Our aim was to identify, among 15 crystals of space group Immm, a crystal with a Debye temperature of 627.7 K to within 20.0 K. Each candidate's Debye temperature was calculated in turn with MACE-MPA-0+D3(BJ) in MACE 0.3.16.

As a starting point, the volume per atom of each candidate, obtained in earlier calculations, is given in the table below.

```
candidate  volume per atom (Å³)
Mg6SiGe2                 20.645
Si3SnO8                   9.054
LuTaO4                   12.792
YSc2N3                   12.387
Ba3SrO8                  16.497
Mg2SnTe3                 27.284
YSc2In2N5                12.440
SiSn3O8                  11.188
SrCa2O3                  15.773
Mg2SnSe3                 22.530
Li2AgCl3                 18.177
SrCd2O3                  14.996
Si2GeSnO8                 9.410
BaSr4O5                  17.946
SrZn2O3                  12.526
```

Within crystals of space group Immm, earlier results show the volume per atom and the Debye temperature moving in opposite directions for the most part, with a larger volume per atom mostly meaning a lower Debye temperature, and this informed the order of the search.

1. We began with Mg2SnTe3 and obtained a Debye temperature of 238.3 K.
2. The result was too low. We therefore chose a candidate with a smaller volume per atom, BaSr4O5 with 17.946 Å³, and obtained 404.8 K.
3. This is too low, so we turned next to a crystal with a smaller volume per atom, namely YSc2N3, whose volume per atom is 12.387 Å³. It gave 776.3 K.
4. A linear estimate from the latest two points places the target at a volume per atom of about 14.611 Å³, and SrCd2O3, whose volume per atom of 14.996 Å³ is closest among those left, gave 329.9 K.
5. From a linear estimate based on the last two results we expected the target near a volume per atom of 13.255 Å³, so we took LuTaO4, the closest remaining candidate at 12.792 Å³, and obtained 429.5 K.
6. Since the value lay below the target, the next candidate was YSc2In2N5, which has a smaller volume per atom of 12.440 Å³, and its calculation returned 616.3 K.

That matches the target of 627.7 K, and the search was complete.